We seek the biaxial strain in its plane at which Ga2FeS4 (single layer) has a maximum atomic spin moment of 3.258 μB. A deviation of 0.010 μB is accepted. The maximum atomic spin moment is calculated with PBEsol, using VASP. Calculations are available only at the following settings: 0, +0.75, +1.5 and +2.25 %.

A first calculation at 0 % yields 3.154 μB. The value from the first run is too low. That run used the outermost setting, so nothing lies further in that direction. We therefore turn to +1.5 %, and obtain 3.280 μB. Since the target falls between the values at 0 % and +1.5 %, the next setting is +0.75 %. It yields 3.227 μB. The settings +0.75 % and +1.5 % are neighbours, and the target of 3.258 μB lies between their results. Neither result is within the tolerance. The closest is +1.5 %, with 3.280 μB. A straight line between the two results reaches the target at about +1.19 %.